This search looked for a crystal among 11 crystals of space group Pm whose effective hole mass was 1.1 mₑ to within 0.1 mₑ. Each candidate was calculated separately with PBE in VASP.

The following values of minimum direct gap, one per candidate, came from earlier calculations.

```
candidate	minimum direct gap (eV)
YAl2InN4	1.6
LaLu2YO6	3.5
Al3Ga3In2N8	1.0
NbSbTe5	0.6
KNaH2Se2	2.3
AlGa5As3P3	1.0
Al2AsP	1.4
MgZnCd2Se4	1.0
Mg3Zn5Se7S	1.6
AlIn5P6	0.8
KLiTe2H2	2.3
```

For crystals of space group Pm, earlier results indicated that effective hole mass mostly rose with minimum direct gap, with a larger minimum direct gap giving a larger effective hole mass. Candidates were chosen accordingly. Starting with AlGa5As3P3, the result was 0.2 mₑ. The result was below the target, so the next candidate had a larger minimum direct gap. This was KNaH2Se2 (2.3 eV), which gave 0.8 mₑ. Being too low, the value called for a crystal with a larger minimum direct gap. LaLu2YO6, at 3.5 eV, was chosen and gave 1.1 mₑ. With a result within the tolerance around the target of 1.1 mₑ, this crystal was taken as the match after three runs.